Using PBEsol in Quantum ESPRESSO 7.5, we calculate the entropy at 298 K of 13 crystals of space group P-3m1, one at a time, until we find one at 46 J/(K·mol of atoms) within 1 J/(K·mol of atoms).

Earlier calculations give us a starting point: the volume per atom of each candidate, shown in the table below.

| candidate | volume per atom (Å³) |
|---|---|
| Y2O3 | 13.26 |
| CaCd2As2 | 23.53 |
| BaCd2As2 | 26.80 |
| CaMg2Sb2 | 27.75 |
| CaCd2Sb2 | 27.81 |
| CsRb2I3 | 42.83 |
| Y3MgTl2 | 25.90 |
| Sc3Au2Pt | 18.30 |
| SrZn2N2 | 13.16 |
| GaIn2N3 | 11.46 |
| Cs2RbI3 | 44.29 |
| KAu3Se2 | 26.80 |
| SrZn2As2 | 21.76 |

Among crystals of space group P-3m1, a larger volume per atom usually goes with a higher entropy at 298 K, according to earlier results. This helps us decide which candidate to try next.

1. We begin with Y2O3, which gives 21 J/(K·mol of atoms).
2. That is too low, so next we take a crystal with a larger volume per atom: CaCd2Sb2, whose volume per atom is 27.81 Å³. It gives 45 J/(K·mol of atoms).

With that, this crystal meets the target of 46 J/(K·mol of atoms), and no further candidates need checking.